### Which pressure sets the band gap of Cu2ZnSnS4 (I-4) to a given value

Calculations with WC in SIESTA were used to find the pressure at which the band gap of Cu2ZnSnS4 (I-4) is 0.683 eV, within 0.020 eV. Before these calculations, all crystal structures were relaxed with HSE06. The setting can only take the values 0, 4, 8 and 16 GPa.

Starting at 0 GPa gives 0.416 eV.

Too low at the extreme setting means the remaining settings are all on one side. The next run uses 8 GPa and returns 0.685 eV.

That is within the tolerance of the target, so the search stops here after two runs.